## Adjusting biaxial strain in the (0001) plane to reach a target strain normal to the plane in ZrSe2 (CdI2 type)

At which biaxial strain in the (0001) plane does ZrSe2 (CdI2 type) have a strain normal to the plane of -0.88 %, to within 0.20 %? Calculations with CHGNet 0.3.0+D3(BJ) in the chgnet package are used to answer this. At present, the calculations can be carried out at -1.5, -0.75, +0.75 and +1.5 % only.

A first run at -0.75 % comes out at 0.66 %. Our value at this stage is too high, and a crystal that is stretched in a plane usually gets thinner across it. The next setting is therefore +1.5 %, with a result of -1.70 %. Next, +0.75 % is chosen as the setting nearest to +0.72 %, where a straight line through the last two runs meets the target. It gives -0.86 %. The search is complete after three runs, since the value meets the tolerance.